We look for the pressure that gives AlCuO2 (P6_3/mmc) a lattice parameter a of 2.816 Å, to within 0.004 Å, using PBEsol in VASP 6.6.1. We can run the calculations only at 0, 5, 10 and 15 GPa.

At 0 GPa the calculation returns 2.851 Å. The current value is too high. Because pressure usually shortens the lattice parameters, the search continues with 5 GPa and gets 2.818 Å. The value is close enough to 2.816 Å, so the search closes after two runs.